Tuning the density of Pd (fcc) by pressure

I want to find the pressure at which Pd (fcc) has a density of 12.322 g/cm³, within 0.020 g/cm³. For this, I run PBEsol calculations in ABINIT 10.8.3. The set of settings I can compute is fixed to 0, 2.5, 5 and 7.5 GPa, and no other setting can be checked.

I start at 0 GPa. The result is 12.164 g/cm³.
The result so far is too low. Since pressure raises the density, I move to 2.5 GPa, which gives 12.310 g/cm³.
The target of 12.322 g/cm³ is reached at 2.5 GPa, with 12.310 g/cm³. This concludes the search after two runs.